### Finding the pressure that gives AlPb2BiO6 (Fm-3m) the wanted mean nearest-neighbour distance

Goal: find the pressure at which AlPb2BiO6 (Fm-3m) has a mean nearest-neighbour distance of 2.098 Å, give or take 0.002 Å. Method: r2SCAN in VASP. Calculations were possible at 0, 4, 8 and 12 GPa, and at no other settings.

Starting point 8 GPa, result 2.081 Å.

The value so far is too low. Since pressure usually brings the atoms closer together, the next run goes to 4 GPa, which gives 2.097 Å. Good enough. The search ends here, after two runs in total.